The exercise asked at which strain along [111] under uniaxial stress the volume per atom of Ba3AsN (Pm-3m) reached 30.20 Å³, within 0.01 Å³. Calculations with LDA in ABINIT 10.8.3 were used to answer it. The available settings were -0.5, 0, +0.5 and +1 %, and no calculations were made between or beyond them.

The search started with a run at +0.5 %, which gave 30.13 Å³.

The result so far was too low. Since stretching a crystal usually gives it more volume, the next run used +1 %, which gave 30.20 Å³.

The result was close enough to 30.20 Å³, within the tolerance, and the search stopped here.